This entry finds the biaxial strain in the (0001) plane at which the volume per atom of GeC (wurtzite) reaches 12.121 Å³, within 0.020 Å³. Calculations with GFN1-xTB in tblite supply each value. Runs are possible at -2.25, -1.5, -0.75 and 0 % only.

At 0 %, the first calculation gives 12.428 Å³. The current value is too high. It is known that stretching a crystal usually gives it more volume. This points the search to -0.75 %, and the run there gives 12.275 Å³. A straight line through the last two runs reaches the target at about -1.50 %. The nearest available setting is -1.5 %, and it gives 12.122 Å³. This result is close enough to 12.121 Å³, and the search ends after three runs.